Sought is the pressure that brings the isotopically pure lattice thermal conductivity at 300 K of BP (zinc blende) to 757 W/(m K), to within 9 W/(m K), as calculated with PBEsol in Quantum ESPRESSO. Runs can be done only at 0, 2, 4, 6 and 8 GPa.

Starting at 0 GPa, the result is 579 W/(m K). Result of the first run: too low, at an extreme setting. That leaves the settings on one side only. Next: 2 GPa, which gives 623 W/(m K). From the last two runs, a linear estimate gives about 8.1 GPa. Of the settings available, 8 GPa is nearest: 758 W/(m K). The search therefore ends here, after three runs, with a result close enough to 757 W/(m K).